Search among crystals that contain titanium for a target density

Target: a density of 7.975 g/cm³ (within 0.100 g/cm³) among 9 crystals that contain titanium. Candidates are calculated one at a time with r2SCAN+rVV10 using the unnamed code.

For every candidate the mean atomic mass is available beforehand:

```
candidate,mean atomic mass (u)
TiAl (P4/mmm),37
ZrTiPb2O6 (P4mm),65
Y2TiSiO7 (Cm),33
TiGe3O8 (Pmmm),33
Ti2CoNi2Si4 (P3m1),43
TiSnSe2S2 (P3m1),65
TiSi2C3 (P3m1),23
TiTaO4 (I4_1md),49
TiSi (Pnma),38
```

The candidates are crystals that contain titanium. Earlier results for crystals that contain titanium indicate that a higher mean atomic mass mostly comes with a higher density, and this guides which candidate is tried.

A first calculation for TiTaO4 yields 7.204 g/cm³. Below target, so a higher mean atomic mass is needed. ZrTiPb2O6, at 65 u, gives 7.943 g/cm³. The search stops here, since this crystal meets the target. Total: two runs.